Here the target is a maximum zone-centre phonon frequency without LO shift of 431.9 cm⁻¹, within 30.0 cm⁻¹. There are 13 crystals of space group Cm to choose from. We work through them one at a time with PET-OMat-S+D3(BJ) in UPET 0.3.1. From earlier calculations we have the volume per atom of all candidates. The table lists them.

```
candidate	volume per atom (Å³)
ZrHfSeS3	22.4
Al3Se2S	23.6
BiPN2Cl4	25.4
W4TeSe7	20.6
Al3B2SbAs4	20.0
ScSb3Te2Se4	27.2
InSb3Te4Se2	29.5
CaMgBr2Cl2	27.1
YSc2In3N6	12.5
AlGa5As2P4	21.0
AlInS3	20.5
GaIn3Se3S	27.3
AlB5PN5	12.1
```

We use a rule from earlier results for crystals of space group Cm. A larger volume per atom usually comes with a lower maximum zone-centre phonon frequency without LO shift. This guides the choice. W4TeSe7 comes first. Its maximum zone-centre phonon frequency without LO shift is 300.8 cm⁻¹. That is too low. So we pick a crystal with a smaller volume per atom: Al3B2SbAs4, whose volume per atom is 20.0 Å³. It gives 666.1 cm⁻¹. That is too high. So we pick a crystal with a larger volume per atom: AlInS3, whose volume per atom is 20.5 Å³. It gives 408.5 cm⁻¹. That matches 431.9 cm⁻¹. The search ends after three runs.